For Mg2PN3 (Cmc2_1), the question is which strain along [010] under uniaxial stress gives a uniaxial stress of −4.968 GPa within 0.500 GPa. It is answered with r2SCAN calculations, run in VASP 6.6.1. Only the settings -2.4, -1.2, +1.2 and +2.4 % are available for runs.

Starting at +1.2 %, the calculation gives 2.683 GPa. Here the value is too high, and more stretching needs more tensile stress. This points to −1.2 % as the next setting, which yields −2.662 GPa. A linear estimate from the last two results places the target near −2.2 %, so the next run is at −2.4 %, the closest setting. It gives −5.308 GPa. The target, −4.968 GPa, is reached within the tolerance, so the search ends.